Screening crystals that contain lead by density

Which of 9 crystals that contain lead had a density of 6.4 g/cm³, within 0.1 g/cm³? We calculated one candidate after another with PBEsol in SIESTA.

For guidance, the mean atomic mass was already available for every candidate, as listed.

```
candidate	structure	mean atomic mass (u)
LaPbP	P-6m2	125.69
MgSnPbS3	P3m1	74.40
TlPb3	Fm-3m	206.49
Cu2HgPbSeS3	Cm	88.75
SnPbSe2	P4/mmm	120.96
Pb4TeSe3	Imm2	149.16
Sr2NbPbO6	Fm-3m	57.13
Si7Pb	Pm	50.47
HgPbSeS	P4/mmm	129.71
```

In earlier results for crystals that contain lead, the density was mostly higher when the mean atomic mass was higher. The candidates were chosen with this in mind.

The density of SnPbSe2, the first candidate, was 7.2 g/cm³.

Too high: the next choice was Cu2HgPbSeS3, whose mean atomic mass was lower at 88.75 u. The result was 6.4 g/cm³.

It met the target of 6.4 g/cm³, so no further crystals were examined.